Finding the biaxial strain in the (10-10) plane at which CdS (wurtzite) reaches a target strain normal to the plane

We sought the biaxial strain in the (10-10) plane at which the strain normal to the plane of CdS (wurtzite) reaches 0.85 %, within 0.10 %, using Stillinger-Weber calculations in LAMMPS 22 Jul 2025. Only the settings -2, -1, +1 and +2 % are accessible in the present set of runs.

A first calculation at −2 % results in 1.10 %.

At this stage the result was too high. It is known that a crystal that is stretched in a plane usually gets thinner across it, so −1 % was chosen next, giving 0.55 %. No setting reached the target of 0.85 %. The neighbouring settings −2 % and −1 % bracket it, but neither result lies within the tolerance. The closest is −2 %, with 1.10 %, and linear interpolation between the two results places the target at about −1.5 %.